Sought: the thickness of a film with (100) faces at which RhTe2 (Pnnm) has a mean nearest-neighbour distance of 2.566 Å, within 0.002 Å. Calculated with PET-OMat-S in UPET. The settings open to calculation are 5.4, 8.1, 10.8 and 13.5 Å, and no others.

A first run at 13.5 Å yields 2.612 Å.

Because the first run, at the end of the range, already came out too high, the search moves to the remaining side and continues with 8.1 Å: 2.578 Å.

Not far enough yet. A run further on, at 5.4 Å, yields 2.565 Å.

That is close enough to the target, so the search stops here.